**Searching crystals of space group Cmcm for a given band gap**

Among 17 crystals of space group Cmcm, the goal is a band gap of 9.216 eV, within 0.200 eV. Candidates are calculated individually with HSE06@PBE using GPAW. All structures used here come from an earlier relaxation with PBE. Here is the mean atomic mass of every candidate, which is already available.

```
candidate,mean atomic mass (u)
Y3NbO7,43
SrHfO3,63
ZnSn2O5,48
Li4GeS4,25
Na2AuSb,91
LaLu2NbO7,63
Li4GeS2O2,22
CsInCl2,80
CsYCdSe3,95
SrLa2O4,61
RbNaSe,62
Ga2Tl2Te3Se,126
CsNaCl2,57
Na2AuP,68
LiMgF3,18
MgSeO4,28
KTaO3,54
```

Earlier results show that, for crystals of space group Cmcm, those with a higher mean atomic mass mostly have a smaller band gap. The choice of candidates follows this.

First up is SrLa2O4, and its band gap is 4.389 eV. Since the result is too low, I moved to a crystal with a lower mean atomic mass, namely LiMgF3 (18 u), which gives 9.278 eV. That is within tolerance, so this crystal is the answer to the search.